I ask which of 13 films with (10-10) faces has an electron affinity of 3.37 eV, within 0.10 eV, and calculate the electron affinity for one candidate at a time with PBE in Quantum ESPRESSO 7.5. I list the band gap of each candidate as found in earlier calculations.

```
candidate        crystal structure                   film  band gap (eV)
In2AsP(10-10)                    –  8 Å, P at the surface           0.97
InAs(10-10)               wurtzite                  3.8 Å           1.31
C(10-10)                  P6_3/mmc       13.1 Å, H-capped           1.98
Na2LiF3(10-10)               P-3m1                 11.0 Å           5.08
ZnSe(10-10)               wurtzite                 14.0 Å           1.54
CdS(10-10)                wurtzite                 10.9 Å           1.44
CdTe(10-10)               wurtzite                  8.1 Å           1.36
AlGa5N6(10-10)                P31m                 14.4 Å           1.95
CdZnS2(10-10)               P6_3mc                  3.5 Å           2.00
CdSn2Te3(10-10)              P-3m1                 11.6 Å           0.32
CsInI2(10-10)                P-3m1                 13.4 Å           2.48
K2TiF6(10-10)                P-3m1                 15.1 Å           4.75
SiGe3(10-10)                P6_3mc        7.0 Å, H-capped           1.03
```

The choice is guided by a trend seen earlier for films with (10-10) faces. Where the band gap is larger, the electron affinity is mostly smaller.

CsInI2(10-10) comes first and gives 2.65 eV. The value falls short of the target. Next comes ZnSe(10-10), with a smaller band gap of 1.54 eV, and it gives 4.14 eV. The linear estimate through the last two points is a band gap of 2.03 eV. The nearest candidate still open is CdZnS2(10-10), with 2.00 eV. The result is 3.79 eV. The search ends without a match. From the results so far and the rule that guided the search, the wanted crystal should have a band gap between 2.00 eV and 2.48 eV, but none of the untried candidates falls in that range. The closest result was that of CdZnS2(10-10), at 3.79 eV.